Objective: a formation energy of -0.3573 eV/atom ± 0.0800 eV/atom among 10 crystals of space group C2. Method: PBE in VASP, one candidate per run.

Earlier calculations give the following values of mean nearest-neighbour distance for the candidates.

| candidate | mean nearest-neighbour distance (Å) |
|---|---|
| MgScHfIn5O12 | 2.051 |
| Ta3Nb3PN5 | 2.222 |
| Na6TeSCl2 | 2.736 |
| ZrHf2CN2 | 2.274 |
| Y2TaNbO8 | 1.968 |
| ScInSiGeO7 | 1.775 |
| Ag6TeSCl2 | 2.577 |
| In2Cu2TeSe2S | 2.443 |
| In2Cu2Te3S | 2.493 |
| SiGe3O8 | 1.709 |

For crystals of space group C2, earlier results link a larger mean nearest-neighbour distance to a mostly higher formation energy. The next candidate is chosen on that basis.

Ta3Nb3PN5 is calculated first and gives -0.9454 eV/atom. Below target. The next candidate, In2Cu2TeSe2S, has a larger mean nearest-neighbour distance of 2.443 Å and returns -0.3996 eV/atom. This crystal meets the target, and no further candidates need to be checked.